# Crystals of space group R-3m screened for volume per atom

Among 12 crystals of space group R-3m, I searched for one with a volume per atom of 19.195 Å³, within 0.700 Å³. The calculations used MACE-MPA-0 in MACE 0.3.16, one candidate per run. Each candidate's mean atomic mass is already available. I list them below.

| candidate | mean atomic mass (u) |
|---|---|
| GePb4 | 180.3 |
| CaPbSe2 | 101.3 |
| MgTl2N2 | 92.2 |
| Sc5Al2N7 | 26.9 |
| CoNiSi4 | 38.3 |
| TaNb | 136.9 |
| NaBiSe2 | 97.5 |
| LiLuO2 | 53.5 |
| Mg3Cu2O5 | 28.0 |
| BaAu4Sb2 | 167.0 |
| TaMoC2 | 75.2 |
| Ca2Ga2HgO6 | 46.9 |

The choice was guided by earlier results for crystals of space group R-3m. In those, a higher mean atomic mass mostly came with a larger volume per atom. The first candidate is BaAu4Sb2. Its volume per atom comes out as 25.707 Å³. That is too high. So the next candidate has a lower mean atomic mass: TaNb, at 136.9 u. It gives 18.713 Å³. That matches the target of 19.195 Å³. The search ends with this crystal, after two runs.